Problem: which of 13 crystals that contain tantalum has a mean nearest-neighbour distance of 2.71 Å, within 0.03 Å? The mean nearest-neighbour distance is calculated with MACE-MPA-0 in MACE, one candidate at a time. The mean atomic mass of each candidate is already known:

| candidate | structure | mean atomic mass (u) |
|---|---|---|
| TaNb2VO10 | P1 | 41.26 |
| NaTa2O5 | Cmmm | 58.11 |
| HfTa2 | cubic Laves | 180.13 |
| Ta2Mo3 | Fmmm | 129.95 |
| TaRuC2 | P-6 | 76.51 |
| TaNbW4 | Cmme | 168.20 |
| TaZn2N3 | Cmc2_1 | 58.96 |
| Ta2Al5Ru | P4/mmm | 74.73 |
| TaSnPb2O6 | Fm-3m | 81.01 |
| LaTi2TaO8 | I-4m2 | 45.30 |
| TaMoB4 | Pmmm | 53.36 |
| TiTaAlC | P6_3mc | 66.95 |
| TaNbVN3 | Pm | 61.14 |

Since earlier results for crystals that contain tantalum mostly pair a higher mean atomic mass with a larger mean nearest-neighbour distance, this trend directs the search. The first candidate is TaNb2VO10, with a mean nearest-neighbour distance of 1.84 Å. Below the target: a higher mean atomic mass is needed, and TaNbW4, at 168.20 u, gives 2.75 Å. The result lies above the target, so Ta2Mo3, whose mean atomic mass is lower at 129.95 u, is tried. It gives 2.72 Å. This is the crystal that was looked for, so the search ends here.